# Target maximum zone-centre phonon frequency without LO shift among crystals of space group Pmm2 that contain germanium

We look among 13 crystals of space group Pmm2 that contain germanium for a maximum zone-centre phonon frequency without LO shift of 283.8 cm⁻¹ within 20.0 cm⁻¹, calculating one candidate after another with PET-OMat-S in UPET.

Volume per atom for each candidate, from earlier calculations:

```
candidate    volume per atom (Å³)
RuMoSiGe                     14.1
Zn3Ag3Ge2                    17.2
Ni2PtSi2Ge                   13.3
ZrSi5Ge2C4                   14.5
TiWGe2                       15.9
Si5Ge2PbC4                   14.9
NiMoSiGe                     13.5
Sr2Au2SiGe                   25.3
ZrNb2GeO8                    11.2
TiGeSnC                      19.8
Sr2Cu2SiGe                   23.3
CoMoSiGe                     13.3
ZrTi3Si2Ge2                  16.4
```

Guide: for crystals of space group Pmm2 that contain germanium, earlier results show a lower maximum zone-centre phonon frequency without LO shift mostly where the volume per atom is larger.

ZrSi5Ge2C4 comes first and yields 712.8 cm⁻¹. Above the target, so a larger volume per atom is needed: Sr2Au2SiGe, at 25.3 Å³, gives 289.3 cm⁻¹. This crystal is therefore the answer, found after two runs.